Our target is a minimum direct gap of 1.51 eV for Al2GaP2N (P3m1), within 0.01 eV, and the setting to vary is the biaxial strain in the (0001) plane. Each run is a PBE0 calculation in PySCF 2.15.1. Before any of these values were calculated, the structures were relaxed using r2SCAN. Only certain settings are open to the calculations here, namely -2.25, -1.5, -0.75 and 0 %.

The opening run is made at 0 % and returns 1.60 eV. The search began at an extreme setting, and the result came out too high. That leaves settings on one side only. Trying -0.75 % next gives 1.56 eV. Drawing a straight line through the two most recent results puts the target near -1.69 %. We run at -1.5 %, the closest setting on offer, and get 1.51 eV. The result is within the tolerance, so the search finishes after three runs.